Sought here is the biaxial strain in the (001) plane that gives PdRuGe (P4/nmm) a density of 9.866 g/cm³ within 0.020 g/cm³. The values come from PBE in GPAW 26.7.0. Sampling is restricted to -1.5, 0, +1.5 and +3 %, with nothing in between.

The search begins at 0 %, with a result of 9.908 g/cm³. So far the result is too high. Because stretching a crystal usually lowers its density, the search turns to +3 %. The run there gives 9.709 g/cm³. Between 0 % and +3 % the target is crossed. A run at +1.5 %, in between, gives 9.811 g/cm³. The search ends without a match. Results for 0 % and +1.5 %, which are neighbours among the available settings, lie on either side of 9.866 g/cm³, yet both fall outside the tolerance. The nearer one is 0 %, with 9.908 g/cm³. Linear interpolation puts the target at roughly +0.6 %.

For reference, every run from the steps above is collected here, in order.

```
strain (%)  density (g/cm³)
0                     9.908
3                     9.709
1.5                   9.811
```